The question considered is which biaxial strain in the (0001) plane brings the effective electron mass of BN (P6_3/mmc) to 0.664 mₑ, with a tolerance of 0.004 mₑ. It is answered by non-SCC DFTB+LJ calculations in DFTB+. The geometries used here were obtained from an earlier relaxation with rVV10. Calculations are available only at the following settings: 0, +1.2, +2.4 and +3.6 %.

At 0 %, the initial calculation yields 0.605 mₑ. A value that is too low at the outermost setting leaves only one direction open. This was the outcome of the first run, and the search continued with +1.2 %, which gave 0.633 mₑ. A straight line through the last two runs reaches the target at about +2.5 %. The nearest available setting is +2.4 %, which gives 0.662 mₑ. The search is complete. The setting +2.4 % gives 0.662 mₑ, within the tolerance.